Using PBE in VASP, candidates from 15 films with (11-20) faces are calculated one after another until one has a maximum atomic spin moment of 4.412 μB, within 0.200 μB. Candidates and their mean nearest-neighbour distance, known from earlier calculations:

| candidate | crystal structure | film | mean nearest-neighbour distance (Å) |
|---|---|---|---|
| MnFeTe2(11-20) | P-3m1 | 4.1 Å | 2.672 |
| EuGe2(11-20) | P6/mmm | 4.4 Å | 2.802 |
| AlCoCu(11-20) | P3m1 | 6.7 Å | 2.428 |
| AlCo(11-20) | R-3m | 4.1 Å | 2.417 |
| Ni(11-20) | hcp | 6.2 Å | 2.395 |
| EuAl2Si2(11-20) | P-3m1 | 4.2 Å | 2.588 |
| NiPt(11-20) | WC type | 9.5 Å | 2.528 |
| NiAs2O6(11-20) | P-31m | 4.9 Å | 1.805 |
| Ni2Cu(11-20) | CdI2 type | 5.0 Å | 2.426 |
| MnSb(11-20) | NiAs type | 8.2 Å | 2.697 |
| KGdSeO(11-20) | R3m | 3.8 Å | 2.467 |
| FeNi(11-20) | R-3m | 7.6 Å | 2.425 |
| KNdO2(11-20) | R-3m | 7.2 Å | 2.348 |
| CrSb(11-20) | NiAs type | 8.0 Å | 2.694 |
| AlCoAg(11-20) | P3m1 | 4.2 Å | 2.480 |

Earlier results for films with (11-20) faces show that those with a larger mean nearest-neighbour distance mostly have a larger maximum atomic spin moment. This guides the choice here. For NiPt(11-20), the first candidate, the result is 0.868 μB. Below the target. A larger mean nearest-neighbour distance is tried with EuGe2(11-20) (2.802 Å), which gives 6.552 μB. Joining the last two results by a straight line points to a mean nearest-neighbour distance of about 2.699 Å. Among the rest, MnSb(11-20), at 2.697 Å, is closest. Its result is 3.488 μB. No match found. The expected mean nearest-neighbour distance runs from 2.697 Å to 2.802 Å, based on the results so far and the search rule. No untried candidate lies in this interval. The nearest result was that of MnSb(11-20), at 3.488 μB.